The task is to find the biaxial strain in the (0001) plane at which RbBrO3 (R3m) has a volume per atom of 18.220 Å³, within 0.020 Å³. For this, calculations are made with r2SCAN in GPAW. The choice of settings is limited, since a run can be set up only at -1, -0.5, 0, +0.5 and +1 %.

At 0 %, the first run gives 18.039 Å³. The result obtained so far is too low. This can be corrected by using the fact that stretching a crystal usually gives it more volume. On that basis +0.5 % is chosen, giving 18.131 Å³.

By a linear estimate through the last two points, about +0.98 % would be needed. The run is therefore made at +1 %, the nearest available setting, and gives 18.224 Å³. The result is close enough to the target, 18.220 Å³, and no further runs are needed. In total, three runs were made.